Goal of this workflow: among 12 crystals of space group I4_1/amd, find one whose band gap is within 0.20 eV of 6.29 eV. The candidates are calculated one at a time in SIESTA at the LDA level.

For reference, the candidates and their volumes per atom from earlier calculations are:

| candidate | volume per atom (Å³) |
|---|---|
| Ti2N | 12.103 |
| ZrO2 | 13.979 |
| Ge2C | 15.041 |
| ZrC2 | 16.127 |
| HfO2 | 13.508 |
| ScPO4 | 10.079 |
| Si2Ge | 20.657 |
| TiO2 | 11.052 |
| SiGe2 | 21.663 |
| ZrHfO4 | 10.466 |
| SiO2 | 8.460 |
| BaCu2O2 | 15.595 |

Previous results for crystals of space group I4_1/amd show band gap mostly decreasing as volume per atom increases, so the candidates are chosen with that in mind. First up is TiO2. The calculation gives a band gap of 2.03 eV. That is too low, so we move to a crystal with a smaller volume per atom: SiO2, at 8.460 Å³. It gives 6.35 eV. The result lies within the tolerance, which makes this crystal the answer.